The density of Al2Ga3SbAs4 (R3m) is to be brought to 4.619 g/cm³, within 0.010 g/cm³, by choosing the biaxial strain in the (0001) plane. Each run is a GFN1-xTB calculation in tblite 0.8.0. The runs are restricted to 0, +0.8, +1.6 and +2.4 %, and no other settings are available.

We start at +2.4 % and obtain 4.596 g/cm³.

So far the result is too low, and stretching a crystal usually lowers its density. This points to +0.8 %, where we obtain 4.695 g/cm³.

The results at +0.8 % and +2.4 % bracket the target. At +1.6 %, between them, we obtain 4.645 g/cm³.

The target of 4.619 g/cm³ falls between the results for +1.6 % and +2.4 %, which are adjacent settings, yet neither result is within the tolerance. We therefore report the closest, +2.4 %, at 4.596 g/cm³. Linear interpolation between the two places the target at roughly +2.02 %.